The task is to find the biaxial strain in its plane at which GeSb2Te2S2 (single layer) has a minimum direct gap of 0.96 eV, to within 0.01 eV. I use LDA in Quantum ESPRESSO 7.5 for the runs. The geometries come from a prior relaxation carried out with rVV10. Runs are possible at -1.6, -0.8, 0, +0.8 and +1.6 %, and at no settings outside this list.

The first run, at 0 %, gives 0.91 eV. Since the result is too low and one point does not show the direction, I add a run at +1.6 %. It yields 0.80 eV. The straight line through the last two results crosses the target at about −0.73 %. At the nearest setting, −0.8 %, I get 0.94 eV. That moved toward the target without reaching it. I continue in the same direction to −1.6 % and get 0.96 eV. This result is close enough to the target of 0.96 eV, and I end the search after four runs.